Selecting from crystals that contain tantalum by longitudinal speed of sound

The question is which of 8 crystals that contain tantalum comes within 0.08 km/s of a longitudinal speed of sound of 4.67 km/s. Calculations with PET-OMat-S in UPET 0.3.1 check one candidate at a time.

Already known for each candidate is the mean atomic mass, listed here:

```
candidate         mean atomic mass (u)
TaFe3 (Fm-3m)                       87
TaSi3Ge4 (P-43m)                    69
TaMoC2 (P-3m1)                      75
Ta3BeGa (Cmmm)                     124
Ta3NbO8 (P2/m)                      64
TiTaN2 (Imm2)                       64
HfTa2C3 (I4/mmm)                    96
TaNb4C5 (P-6m2)                     61
```

For crystals that contain tantalum, earlier results link a higher mean atomic mass to a lower longitudinal speed of sound in most cases. The search uses this to pick candidates.

The first candidate is TiTaN2, with a longitudinal speed of sound of 7.42 km/s. The result exceeds the target. We move to a higher mean atomic mass and pick Ta3BeGa (124 u), which gives 4.72 km/s. This crystal is the one the search looks for, and the search ends after two runs.